TaNb3O8 (C222): solving for the pressure that yields a given lattice parameter a

Goal of this workflow: a lattice parameter a of 5.6473 Å (within 0.0050 Å) for TaNb3O8 (C222), reached by adjusting the pressure. Each run is a PBEsol calculation in VASP 6.6.1. The settings available for a run are 0, 4, 8 and 16 GPa, and nothing in between.

Our first setting is 0 GPa, which gives 5.6715 Å.

The current result is too high. It is known that pressure usually shortens the lattice parameters, so the search continues with 4 GPa. This gives 5.6454 Å. That is close enough to 5.6473 Å, and the search ends after two runs.